We want a crystal among 11 crystals that contain antimony whose transverse speed of sound is 2.714 km/s to within 0.040 km/s. Each candidate is calculated separately with PBEsol in Quantum ESPRESSO.

The candidates and their known mean atomic masses:

| candidate | structure | mean atomic mass (u) |
|---|---|---|
| AlGa2SbAs2 | I-4m2 | 73 |
| Al6SbAs4P | Cm | 51 |
| B3Sb2As | Imm2 | 58 |
| Al3SbAs2 | I-4m2 | 59 |
| BaTaSbO6 | P312 | 60 |
| BaSb2O6 | P-31m | 53 |
| In4SbAsP2 | P-42m | 90 |
| Ga3SbAs2 | I-4m2 | 80 |
| InSb | wurtzite | 118 |
| ScSbO4 | I4_1/amd | 38 |
| Sr4Sb2O | I4/mmm | 87 |

Earlier calculations on crystals that contain antimony show mean atomic masses and transverse speeds of sound mostly moving in opposite directions: a higher mean atomic mass tends to come with a lower transverse speed of sound. The search relies on this.

The search starts with Al3SbAs2, which yields 2.995 km/s.

To bring the value down, the next choice has a higher mean atomic mass: AlGa2SbAs2, with 73 u, giving 2.740 km/s.

This is the crystal the search was looking for. It took two runs.